## Adjusting the strain along [001] under uniaxial stress to set the transverse strain of Ag (fcc)

For Ag (fcc), we searched for the strain along [001] under uniaxial stress yielding a transverse strain of -0.38 % within 0.08 %, with each run calculated at the EAM level in LAMMPS. Runs can be carried out only at -2, -1, +1 and +2 %, with no intermediate settings.

A first calculation at +2 % gives a value of -0.79 %. So far the value is too low. It is known that a crystal that is stretched in one direction usually shrinks across it, and the search therefore continues with +1 %, for which we obtain -0.40 %. This value is within the tolerance, so the search ends after two runs.